Matching a prescribed ionisation energy within films with (110) faces

Among 8 films with (110) faces, one with an ionisation energy of 8.0 eV within 0.1 eV is sought. Candidates are calculated one after another using PBE in VASP 6.6.1. The calculations start from structures that had already been relaxed with PBEsol.

Values of band gap for the candidates, obtained in earlier calculations, are collected in the table below.

```
candidate      crystal structure              film  band gap (eV)
SiGeO4(110)               C222_1            10.0 Å           3.79
C(110)                   diamond  20.1 Å, H-capped           1.96
Mg2As2O7(110)               C2/m            15.3 Å           3.45
ZnSe2(110)                  Pa-3             8.8 Å           0.92
Lu2Si2O7(110)               C2/m            15.8 Å           4.24
TaBO4(110)              I4_1/amd            13.2 Å           3.39
SiTe2(110)                 I-42d            15.5 Å           0.94
InCuTe2(110)               I-42d             8.7 Å           0.82
```

Earlier results for films with (110) faces show that those with a larger band gap mostly have a higher ionisation energy. This trend guides the choice of candidates.

1. The initial calculation, for InCuTe2(110), yields 4.7 eV.
2. The value lies below the target. The search therefore moves to TaBO4(110), with a larger band gap of 3.39 eV, and obtains 8.0 eV.

This crystal thus meets the target of 8.0 eV within the tolerance and ends the search after two runs.